Which pressure brings the density of AlB7P8 (P-6m2) to 2.49 g/cm³, within 0.01 g/cm³? PBE+D3(BJ) calculations in GPAW 26.7.0 give the answer. We can run at 0, 2, 4 and 6 GPa only.

The first run, at 0 GPa, gives 2.27 g/cm³. Because pressure raises the density, a value that is too low points to 4 GPa as the next setting. It gives 2.49 g/cm³. This is within tolerance of the target, so the search ends.